Finding the share of Te replaced by S that gives SnTe (rock salt) the wanted volume per atom

This section looks for the share of Te replaced by S that brings the volume per atom of SnTe (rock salt) to 29.5 Å³ within 0.4 Å³. Each run is a PET-OMat-S calculation in UPET. Runs can only be done at the following settings: 0, 25, 50, 75 and 100 %.

We start at 100 % and get 25.0 Å³. The first run, at the outermost setting, gave a value that is too low. With that, the search can only move in one direction. Next comes 50 %, with a result of 29.3 Å³. The result lies within the tolerance, which completes the search.